This section seeks the pressure that brings the mean nearest-neighbour distance of Cr2FeRuN (P4/mmm) to 2.0065 Å within 0.0005 Å, using a series of PBEsol calculations in VASP. The set of settings at which calculations were possible is limited to 0, 1.5, 3 and 4.5 GPa.

The first calculation, at 0 GPa, gives 2.0124 Å.

The search has so far produced a value that is too high. As pressure usually brings the atoms closer together, the next run is made at 3 GPa, which returns 2.0063 Å. This value meets the target of 2.0065 Å within the tolerance, so no further runs are required.